### Tuning the lattice parameter a of Pd3Pt2Ge2Sn3 (P3m1) by pressure

This memo records a search for the pressure at which Pd3Pt2Ge2Sn3 (P3m1) reaches a lattice parameter a of 3.974 Å, give or take 0.003 Å. All runs use PBEsol in GPAW. The settings open to me are 0, 2, 4 and 6 GPa. Nothing in between can be run.

At 0 GPa the result is 4.033 Å.

It is known that pressure usually shortens the lattice parameters. The value I have is too high, so I stepped to 4 GPa on the appropriate side and obtained 3.992 Å.

A straight line through the last two runs reaches the target at about 5.8 GPa. The nearest available setting is 6 GPa, which gives 3.975 Å.

This is close enough to the target of 3.974 Å, and the search ends after three runs.